Among 9 crystals that contain cadmium, we look for an isotopically pure lattice thermal conductivity at 300 K of 2.18 W/(m K) within 0.30 W/(m K), computing each candidate with PBEsol in the unnamed plane-wave code. The mean atomic mass is already known for every candidate. The table lists it:

```
candidate           mean atomic mass (u)
Zn3CdTe4 (Pmm2)                      102
Cd2HgTe3 (Imm2)                      135
CdCu2GeTe4 (I-42m)                   103
GaCd2AgSe4 (I-42m)                    90
Cd3HgS4 (P3m1)                        83
ZnCd2SeS2 (Imm2)                      72
Cd4SeS3 (Pmm2)                        78
ZnCdSe2 (P3m1)                        84
CdS (wurtzite)                        72
```

Among crystals that contain cadmium, a higher mean atomic mass has mostly gone together with a lower isotopically pure lattice thermal conductivity at 300 K in earlier results, and the search makes use of this. We begin with Cd3HgS4 and find 3.78 W/(m K). Too high. Next comes GaCd2AgSe4, with a higher mean atomic mass of 90 u. We obtain 2.45 W/(m K). The result lies within the tolerance. We take this crystal as the answer and end the search.